**Which of the crystals of space group R-3m has the wanted mean nearest-neighbour distance?**

Which of 12 crystals of space group R-3m has a mean nearest-neighbour distance of 2.340 Å, within 0.030 Å? The mean nearest-neighbour distance is calculated with r2SCAN+rVV10 in the unnamed plane-wave code, one candidate at a time. For every candidate, the mean atomic mass is already available:

\begin{tabular}{lr}
\hline
candidate & mean atomic mass (u) \\
\hline
LaY4N5 & 56 \\
HfCo3 & 89 \\
LiCoIrSi & 72 \\
Cs2Sn2O3 & 79 \\
MnS2 & 40 \\
Sc2GeTe4 & 96 \\
Sc2PbTe4 & 115 \\
PdIrO2 & 83 \\
Sc2SnTe4 & 103 \\
HfNi3 & 89 \\
Ba4CdHgSn2 & 137 \\
NiMo & 77 \\
\hline
\end{tabular}

The choice is guided by earlier results for crystals of space group R-3m, where a larger mean nearest-neighbour distance is mostly found together with a higher mean atomic mass. We start with Sc2PbTe4. Its mean nearest-neighbour distance comes out as 2.963 Å. The result is too high, so the search moves to a lower mean atomic mass. For NiMo, with 77 u, the value is 2.644 Å. Taking a straight line through the last two points, the target falls at a mean atomic mass of about 41 u. Nearest among the rest is MnS2 at 40 u, giving 2.336 Å. This crystal matches the target of 2.340 Å within the tolerance, so it is the one we were looking for.